Calculations with r2SCAN in the unnamed code are used to find a suitable biaxial strain in the plane normal to [001] for ScAl3 (Cu3Au type). The target is a pressure of −1.1 GPa. The tolerance is 0.3 GPa. Runs are possible only at the following settings: -1.17, +0.93, +1.43 and +2.33 %.

The first run is at −1.17 %. It gives 1.9 GPa.
The value so far is too high. Since stretching a crystal lowers the pressure in it, the next setting is taken from the side this points to. That setting is +1.43 %. It gives −2.0 GPa.
The linear estimate through the two latest points is +0.83 %. Rounded to an available setting, this is +0.93 %. The calculation there gives −1.3 GPa.
The run at +0.93 % gives −1.3 GPa. This meets the target of −1.1 GPa. The search took three runs.

The table below lists all runs described above, in the order in which they were made.

```
strain (%),pressure (GPa)
-1.17,1.9
1.43,-2.0
0.93,-1.3
```